Looking through crystals that contain zirconium for the right maximum zone-centre phonon frequency without LO shift

The aim here is to find, among 11 crystals that contain zirconium, one with a maximum zone-centre phonon frequency without LO shift of 188.7 cm⁻¹ to within 10.0 cm⁻¹. Each candidate gets its own PET-OMat-S calculation in UPET, one after the other. The table below collects the mean nearest-neighbour distance of each candidate, taken from earlier calculations.

```
candidate              mean nearest-neighbour distance (Å)
ZrCo6SiGe5 (P-6m2)                                   2.429
ZrHf2Cr2N5 (I4/mmm)                                  2.095
ZrCo6SiGe5 (P6mm)                                    2.443
ZrNbV2Si4 (Pmm2)                                     2.536
Zr4H5 (P-42m)                                        2.053
Zr3HfCN3 (R3m)                                       2.283
Zr4VN5 (R-3m)                                        2.241
ZrAlN2 (P-3m1)                                       2.157
Zr3VC4 (Pm-3m)                                       2.297
ZrGaAu (half-Heusler)                                2.730
ZrHf6C4N3 (R3m)                                      2.283
```

Previous calculations on crystals that contain zirconium show a pattern: where the mean nearest-neighbour distance is larger, the maximum zone-centre phonon frequency without LO shift is mostly lower. This steers our choice.

The search opens with Zr3VC4. Its maximum zone-centre phonon frequency without LO shift is 578.5 cm⁻¹.

The result is above the target, so the next pick has a larger mean nearest-neighbour distance. That is ZrNbV2Si4, with 2.536 Å, and it gives 404.6 cm⁻¹.

Too high. Going to a larger mean nearest-neighbour distance, we tried ZrGaAu (2.730 Å) and got 188.2 cm⁻¹.

This crystal meets the target of 188.7 cm⁻¹, which completes the search.